### Biaxial strain in the (0001) plane and the density of NbMoN2 (P6_3/mmc)

The question here is at which biaxial strain in the (0001) plane the density of NbMoN2 (P6_3/mmc) comes within 0.04 g/cm³ of 9.22 g/cm³. I answered it with PET-OMAD-S calculations in UPET 0.3.1. I can only run the calculation at the following settings: -3, -1.5, 0, +1.5 and +3 %.

A first calculation at 0 % gives 8.83 g/cm³.
The current value is too low. From physics, stretching a crystal usually lowers its density. The next setting is therefore -1.5 %, and there the value is 9.03 g/cm³.
Taking the last two runs and joining them by a straight line gives about -2.9 % for the target. Running -3 %, the closest available, gives 9.24 g/cm³.
That result lies close enough to the target of 9.22 g/cm³, and the search stops after three runs.